# Finding the strain along [111] under uniaxial stress that gives Sr2FeCuO6 (Fm-3m) a chosen volume per atom

What strain along [111] under uniaxial stress brings the volume per atom of Sr2FeCuO6 (Fm-3m) to 10.97 Å³? We accept anything within 0.01 Å³ and find it with PBEsol calculations in Quantum ESPRESSO. The settings we can run are -1.2, 0, +1.2 and +2.4 %, and those are the only ones available to us.

Starting at 0 %, we get 11.03 Å³.

The result is too high. It helps to recall that stretching a crystal usually gives it more volume. Following that, we try -1.2 %, which gives 10.97 Å³. Close enough, so no further runs are needed.